Among 11 crystals of three elements, one with a transverse speed of sound of 1.9 km/s, within 0.1 km/s, is sought. Candidates are calculated one at a time with PET-MAD-S 1.6 in UPET 0.3.1.

Values of mean nearest-neighbour distance for the candidates, taken from earlier calculations:

| candidate | structure | mean nearest-neighbour distance (Å) |
|---|---|---|
| PtRhRu2 | P4mm | 2.66 |
| Cs3RbI4 | Im-3m | 3.95 |
| Al7Sb6As | R3m | 2.63 |
| LaSnPb2 | P4/mmm | 3.41 |
| Cu4SnP4 | P-43m | 2.31 |
| ZrTa5C6 | C2/m | 2.23 |
| SiGe3Sn2 | Cmc2_1 | 2.49 |
| AlIn2N3 | Immm | 2.16 |
| WSiC2 | R3m | 1.92 |
| Al3AsP2 | C222 | 2.39 |
| Pb5SeS4 | R-3m | 3.00 |

Earlier results for crystals of three elements show that a larger mean nearest-neighbour distance mostly goes with a lower transverse speed of sound. This guides the choice among the candidates.

WSiC2 comes first and gives 3.6 km/s. The result is too high, so PtRhRu2 follows, with a larger mean nearest-neighbour distance of 2.66 Å. It yields 3.1 km/s. Since the value is too high, the search moves to a larger mean nearest-neighbour distance: LaSnPb2 (3.41 Å), giving 1.2 km/s. The last two results, joined by a straight line, reach the target at a mean nearest-neighbour distance of about 3.13 Å. Of the remaining crystals, Pb5SeS4 with 3.00 Å is closest. It gives 1.9 km/s. This crystal meets the target 1.9 km/s within the tolerance and ends the search after four runs.